Using VASP 6.6.1 with PBE, we screen 8 scandium vacancies one by one for a defect formation energy of 8.809 eV within 0.100 eV. Previously calculated outward shifts of the neighbours of the candidates are given below.

| candidate | crystal structure | defect | mean outward shift of neighbours (Å) |
|---|---|---|---|
| ScAlN2 | P-4m2 | Sc vacancy, cell of 31 atoms | 0.18 |
| Sc2AlN3 | Immm | Sc vacancy, cell of 29 atoms | 0.12 |
| LaScAl2O6 | Imm2 | Sc vacancy, cell of 39 atoms | 0.27 |
| Sc2In | P6_3/mmc | Sc vacancy (11-fold site), cell of 35 atoms | -0.09 |
| YSc4N5 | C2/m | Sc vacancy (site 2 of 2), cell of 29 atoms | 0.18 |
| Sc4InN5 | C2/m | Sc vacancy (site 2 of 2), cell of 29 atoms | 0.15 |
| Sc2InN3 | P-3m1 | Sc vacancy (site 1 of 2), cell of 35 atoms | 0.16 |
| Sc2ZnO4 | R3m | Sc vacancy (5-fold site), cell of 27 atoms | 0.22 |

Among scandium vacancies, a larger outward shift of the neighbours has mostly gone with a higher defect formation energy in earlier results, and this guides the search.

For the Sc vacancy in YSc4N5, the first candidate, the defect formation energy is 8.994 eV. The value is too high. The Sc vacancy in Sc2InN3, with a smaller outward shift of the neighbours (0.16 Å), gives 8.799 eV. This crystal is the one sought, and the search ends.